### Which of the sheets that contain zinc has the required electron affinity

Which of 11 sheets that contain zinc has an electron affinity of 3.559 eV, within 0.070 eV? To answer this, we calculate the electron affinity of one candidate after another with HSE06 in VASP 6.6.1. It should be mentioned that the crystal structures had been relaxed with PBEsol before these values were calculated. Earlier work has established the band gap of all candidates. The values are as follows.

| candidate | band gap (eV) |
|---|---|
| ZnGeI4 | 2.4 |
| ZnBiSbTe4 | 0.8 |
| ZnH2O2 | 3.8 |
| ZnCdF4 | 6.3 |
| Sc2ZnSe4 | 1.8 |
| ZnGa2Se4 | 1.5 |
| ZnTe | 1.9 |
| ZnGa2S4 | 2.4 |
| ZnCl2 | 6.3 |
| ZnGa2O4 | 2.3 |
| ZnCdI4 | 3.2 |

Earlier results for sheets that contain zinc show that those with a larger band gap mostly have a smaller electron affinity. This guides the choice of the next candidate.

For ZnTe, the first candidate, the electron affinity is found to be 3.710 eV. The result exceeds the target. We therefore turn to ZnGa2O4, whose band gap is larger at 2.3 eV, and obtain 4.382 eV. The result for ZnGa2O4 does not follow the expected tendency, moving away from the target. We conclude that the band gap is not all that counts and carry on. Since the value is too high, the next candidate should have a larger band gap. We choose ZnH2O2 (3.8 eV), which gives 1.329 eV. The value lies below the target, which points to a crystal with a smaller band gap. For ZnGeI4, with 2.4 eV, the result is 3.604 eV. The value is within the tolerance of the target, and this crystal is the one sought.